To locate the biaxial strain in the (010) plane at which ZrTaSiGe (Pmm2) attains a density of 8.77 g/cm³ within 0.01 g/cm³, we performed PET-OMat-S calculations in UPET at several settings. Runs are available at -1, -0.5, 0, +0.5 and +1 % and at no other setting.

At +1 %, the starting point of the search, the result is 8.72 g/cm³.

As the current result is too low and stretching a crystal usually lowers its density, the search continues on the side this indicates, with +0.5 %. That run gives 8.76 g/cm³.

This lies within the tolerance around the target of 8.77 g/cm³, so the search ends here after two runs.